Adjusting pressure to obtain a given lattice parameter a for AlGaCu6 (Pmm2)

This section determines the pressure at which AlGaCu6 (Pmm2) attains a lattice parameter a of 4.085 Å, within 0.006 Å, using PET-OMAD-S calculations carried out in UPET. Calculations are available at 0, 5, 10 and 15 GPa and at no other settings.

Starting at 15 GPa gives a value of 4.053 Å. The value so far is too low. Since pressure usually shortens the lattice parameters, the next setting is 5 GPa, which gives 4.125 Å.

A straight line through the last two runs reaches the target at about 10.6 GPa. The nearest available setting is 10 GPa, which gives 4.087 Å. This lies within the tolerance of the target, and the search ends after three runs.